Which of 10 point defects in crystals that contain tantalum has a change in volume per atom of -1.43 %, within 0.10 %? We compute the change in volume per atom one candidate at a time with PBE+D3(BJ) in VASP.

Each candidate's distance to the site's neighbours, from earlier calculations:

\begin{tabular}{lrrr}
\hline
candidate & crystal structure & defect & mean distance to neighbours (Å) \\
\hline
TaMoS4 & P-3m1 & Cr-doped, cell of 36 atoms & 2.3496 \\
Ta2TeSe3 & P3m1 & As-doped, cell of 36 atoms & 2.5716 \\
TaTeSe & R3m & 25\% Bi & 2.9215 \\
TaSn2Se6 & P-3m1 & Bi-doped, cell of 36 atoms & 2.8131 \\
Ta2Mo2TeS7 & Cm & 7.14\% As & 2.5584 \\
Ta2Mo2Se7S & P3m1 & 14.3\% As & 2.5500 \\
TaNbW2Se8 & Pmm2 & Bi-doped, cell of 24 atoms & 3.0239 \\
TaMoTeSe3 & P3m1 & Bi-doped, cell of 24 atoms & 3.0439 \\
TaNbS4 & P-6m2 & As-doped, cell of 24 atoms & 2.6061 \\
TaVSe4 & P-6m2 & 25\% Sb, −0.8\% biaxial strain in the (0001) plane & 2.8338 \\
\hline
\end{tabular}

Earlier results show that, for point defects in crystals that contain tantalum, the change in volume per atom is mostly larger when the distance to the site's neighbours is larger. This guides which candidate comes next.

The search begins with Bi-doped TaSn2Se6, at 0.84 %. Too high. Next is Ta2Mo2Se7S with 14.3% As, with the smaller distance to the site's neighbours of 2.5500 Å, giving -1.39 %. That matches -1.43 % within tolerance, and this crystal is the one looked for, found after two runs.